Among 8 crystals that contain bismuth, the aim was to find one with a formation energy of -2.541 eV/atom, within 0.090 eV/atom. Each candidate was calculated separately with revPBE+D3 in SIESTA. The table below lists the mean nearest-neighbour distance of each candidate, taken from earlier calculations.

| candidate | structure | mean nearest-neighbour distance (Å) |
|---|---|---|
| BiSb3S6 | R3m | 2.760 |
| BiSb3Se6 | R3m | 2.890 |
| BiSbTe2S | R3m | 2.972 |
| BiF3 | P6_3/mmc | 2.387 |
| BiSb3Te6 | R3m | 3.085 |
| BiF3 | Fm-3m | 2.516 |
| Al5BiP4 | I-4 | 2.409 |
| Bi2Sb2Se3S3 | R3m | 2.825 |

The choice was guided by earlier results for crystals that contain bismuth, in which a larger mean nearest-neighbour distance was mostly found together with a higher formation energy.

The search began with BiSb3S6. Its formation energy came out as -0.371 eV/atom.

Because the result was too high, the search turned to a smaller mean nearest-neighbour distance. BiF3 (P6_3/mmc), with a mean nearest-neighbour distance of 2.387 Å, gave -2.528 eV/atom.

Since this was close enough to -2.541 eV/atom, this crystal was the one looked for and the search ended after two runs.